Setting the share of Sb replaced by Bi to reach a target formation energy in Sb4Te3Se3 (C2/m)

The aim was a formation energy of -0.27 eV/atom for Sb4Te3Se3 (C2/m), within 0.01 eV/atom, by varying the share of Sb replaced by Bi. Calculations used PBE+D3(BJ) in VASP 6.6.1. Only 0, 25, 50, 75 and 100 % are available as settings for the runs.

At 50 %, the result is -0.25 eV/atom. This is too high. To find the direction, we made a second run at 100 %, which gives -0.31 eV/atom. A straight line through the last two runs points to about 67 %. The run at 75 %, the nearest setting, gives -0.28 eV/atom. The result is close enough to -0.27 eV/atom, so no further runs were needed.